The task is to find, among 11 crystals of three elements, a crystal with a bulk modulus of 200 GPa. The tolerance is 5 GPa. The calculations use PET-OMat-S+D3(BJ) in UPET, one candidate at a time.

The table below gives the volume per atom for each candidate. These values come from earlier calculations.

```
candidate,structure,volume per atom (Å³)
Hf3SeS5,P3m1,22.0
Ga3In2N5,R3m,13.2
Si3Ge3N8,P-6,11.4
W5Se4S6,Cm,18.6
LaClO,P4/nmm,19.2
Ga3InP4,P-4m2,21.4
Al2TeSe,R3m,27.4
In2AsP,Pmn2_1,27.0
NbBiBr8,C2/m,32.5
HgZnTe2,R3m,31.6
BiSbTe3,P2/m,33.0
```

Earlier results for crystals of three elements show a pattern. Those with a larger volume per atom mostly have a lower bulk modulus. This guides our choice among them. The first crystal tried is In2AsP. The result is 59 GPa. The value is too low. We therefore choose a crystal with a smaller volume per atom. That crystal is Si3Ge3N8, with 11.4 Å³. It gives 202 GPa. The value meets the target of 200 GPa. The search ends with this crystal.